This search looks for the strain along [001] under uniaxial stress that brings the transverse strain of TiN (rock salt) to −0.55 %. A deviation of up to 0.06 % is accepted. All runs use r2SCAN in VASP. Only the settings -3, -1.5, +1.5 and +3 % were available for the runs.

The starting point is −3 %. It gives 0.58 %. The value obtained so far is too high. Since a crystal that is stretched in one direction usually shrinks across it, the search moves to −1.5 %. This run gives 0.30 %.

Fitting a straight line to the last two runs points to about +3.1 %. We take +3 % as the nearest option. The result is −0.53 %. The result falls within the tolerance. In total, the search took three runs.

The table below lists all runs described above, in the order in which they were made.

```
strain (%)	transverse strain (%)
-3	0.58
-1.5	0.30
3	-0.53
```